### The minimum direct gap of Na2MgGeO4 (C2/m) and the biaxial strain in the (001) plane that delivers it

We set out to find which biaxial strain in the (001) plane gives Na2MgGeO4 (C2/m) a minimum direct gap of 3.00 eV, within 0.02 eV, by calculating with PBE in CP2K. Each structure had first been relaxed with PBEsol, a separate method from that used for the calculations themselves. The calculations can only be run at a fixed set of settings, however: -3, -1.5, 0, +1.5 and +3 %.

The first run, at −3 %, gives 3.05 eV.

The search began at an extreme setting, and the result came out too high. That leaves settings on one side only. Trying −1.5 % next gives 2.94 eV. No available setting hits the target. The neighbouring settings −3 % and −1.5 % bracket 3.00 eV, yet both miss it by more than the tolerance allows. The nearest result comes from −3 %, with 3.05 eV. Interpolating linearly between them puts the target at roughly −2.3 %.